**Biaxial strain in the (110) plane and the in-plane stress of TiTaRu2 (P4/mmm)**

For TiTaRu2 (P4/mmm), the question was at which biaxial strain in the (110) plane its in-plane stress would equal -7.6 GPa, within 0.7 GPa. It was answered with PBEsol calculations run in VASP 6.6.1. The settings open to the runs were limited to -2, -1, +1 and +2 %.

The first calculation was done at -1 % and gave -3.6 GPa. At this point the result was too high. It is known that more stretching needs more tensile stress, so the search moved to -2 %. This gave -7.6 GPa. Since this lay within the tolerance, the search was complete.